# Searching crystals of space group P6_3/mmc that contain germanium for a given density

Which of 16 crystals of space group P6_3/mmc that contain germanium has a density of 5.862 g/cm³, within 0.400 g/cm³? This is answered by calculating the density of one candidate at a time, with MACE-MPA-0 in MACE 0.3.16.

The table below lists the mean atomic mass of each candidate, which was known before the search began.

```
candidate,mean atomic mass (u)
Ti3GeC2,40.0
NiIrGe,107.8
LaCrGe3,81.8
CoPdGe,79.3
Si2Ge,42.9
PdRuGe,93.4
W2GeC,113.1
FeNiGe,62.4
GaGeN2,42.6
Cr3Ge,57.2
Fe3Ge,60.0
CoSiGe,53.2
Al3Ge,38.4
LaMoGe3,90.5
NiPdGe,79.2
Mo3Ge,90.1
```

Within crystals of space group P6_3/mmc that contain germanium, previous results show a link between the two properties: a higher mean atomic mass mostly means a higher density. The next candidate is chosen with this in mind.

For the first candidate, Fe3Ge, the calculation gives 8.250 g/cm³. Too high, so the next choice is Ti3GeC2, whose mean atomic mass is lower (40.0 u). The result is 5.387 g/cm³. A linear estimate from the last two results places the target near a mean atomic mass of 43.3 u. The closest remaining candidate is Si2Ge, at 42.9 u. It gives 4.323 g/cm³. The result for Si2Ge moved away from the target, against the rule of thumb. So the mean atomic mass is not all that counts, and the search continues. To bring the result up, the search picks a crystal with a higher mean atomic mass: Cr3Ge (57.2 u). It gives 7.870 g/cm³. By a linear estimate from the last two results, the target corresponds to a mean atomic mass near 49.1 u. The closest remaining candidate is CoSiGe (53.2 u), which yields 6.061 g/cm³. It matches the target of 5.862 g/cm³, so the search ends here.